## Search over biaxial strain in the (0001) plane for a target mean nearest-neighbour distance in Ge2Sn4Te5Se (P3m1)

Sought here is the biaxial strain in the (0001) plane that gives Ge2Sn4Te5Se (P3m1) a mean nearest-neighbour distance of 3.0191 Å within 0.0040 Å. The values come from PBE in GPAW. At settings other than -3, -1.5, 0, +1.5 and +3 %, no runs can be done.

With 0 % as the starting point, the value is 2.9753 Å. Next is +3 %, chosen because stretching a crystal usually moves its atoms apart and the value so far is too low. It gives 3.0189 Å. The target of 3.0191 Å is met within the tolerance, and the search is complete after two runs.